Setting the volume per atom of BaYFeCuO5 (P4mm) by varying the biaxial strain in the (001) plane

At which biaxial strain in the (001) plane does the volume per atom of BaYFeCuO5 (P4mm) reach 13.12 Å³, within 0.01 Å³? Runs with PBE in VASP answer this. The choice is limited to -1.5, -1, -0.5 and 0 %, since calculations are possible at these settings and at no others.

Starting at 0 %, the result is 13.21 Å³. It is known that stretching a crystal usually gives it more volume. Because the current value is too high, the next run used -0.5 % and obtained 13.16 Å³. The last two runs, joined by a straight line, point to about -0.90 %. At -1 %, the nearest available setting, the result is 13.12 Å³. This is within the tolerance. The search is complete after three runs.